**On the biaxial strain in its plane needed for a given electron affinity in ZnCl2 (single layer)**

For ZnCl2 (single layer), the aim is an electron affinity of 3.513 eV, within 0.020 eV, and the biaxial strain in its plane needed for it is sought through calculations with PBE in Quantum ESPRESSO. Runs could be performed at -2, -1, 0, +1 and +2 % and at no other settings.

The first run, at 0 %, gives 3.407 eV.

Since the value is too low and a single run gives no direction, a second one follows at −2 %, yielding 3.178 eV.

Drawing a straight line through the last two results puts the target near +0.9 %, so the next run is at +1 %, the closest setting available. It gives 3.523 eV.

The result falls within the tolerance, which concluded the search.